The task is to find the share of S replaced by Se at which the volume per atom of Li2GeS3 (Cc) reaches 23.0 Å³, within 0.2 Å³. Each run is a PET-MAD-S 1.6 calculation in UPET. The set of permitted settings is limited to 0, 33.3, 66.7, 83.3 and 100 %.

The initial run is made at 0 % and gives 20.3 Å³. With the first run at an end of the range and its value too low, only one direction is left to explore. The workflow continues with 66.7 %: 22.4 Å³. A straight line through the last two runs reaches the target at about 86 %. The nearest available setting is 83.3 %, which gives 23.1 Å³. This value is close enough to the target, and the search stops here.